The question here is what pressure brings the density of W5Mo3 (P2) to 16.62 g/cm³, within 0.06 g/cm³. Runs with PET-MAD-S 1.6 in UPET are used to find it. The data set contains runs for 0, 4, 8, 12 and 16 GPa, and for no other settings.

Starting at 0 GPa, the calculation gives 15.76 g/cm³.

The value so far is too low. Since pressure raises the density, the next run uses 4 GPa, which gives 16.05 g/cm³.

A linear estimate from the last two runs gives about 11.9 GPa. The next run is therefore at 12 GPa, the nearest available setting, and the result is 16.62 g/cm³.

This is within the tolerance, and the search ends after three runs.